Among 10 elemental crystals, a crystal with a bulk modulus of 77 GPa, within 6 GPa, is sought. Calculations with r2SCAN in GPAW are carried out for one candidate after another. For each candidate, the volume per atom had already been calculated. These values are collected in the table below.

| candidate | structure | volume per atom (Å³) |
|---|---|---|
| Tl | hcp | 29.98 |
| Rh | fcc | 13.96 |
| Ti | P6/mmm | 16.97 |
| Cd | hcp | 21.77 |
| Si | I4/mmm | 21.35 |
| Bi | Pm-3m | 34.52 |
| Ti | fcc | 17.33 |
| Ge | Pm-3m | 19.11 |
| Al | P6_3/mmc | 15.99 |
| Ta | bcc | 18.17 |

The choice was guided by earlier results for elemental crystals, in which the bulk modulus is mostly lower where the volume per atom is larger.

First, Bi is calculated, giving a bulk modulus of 50 GPa. Since the value is too low, a candidate with a smaller volume per atom is chosen. Tl (29.98 Å³) gives 32 GPa. For Tl, the value moves away from the target, which shows that the volume per atom is not the only factor. The search is continued nonetheless. With the result too low, Cd is taken next, as its volume per atom of 21.77 Å³ is smaller. It gives 50 GPa. A crystal with a smaller volume per atom is required, as the last value is too low. Ge, whose volume per atom is 19.11 Å³, yields 81 GPa. The target of 77 GPa is matched within the tolerance by this crystal, and the search was closed after four runs.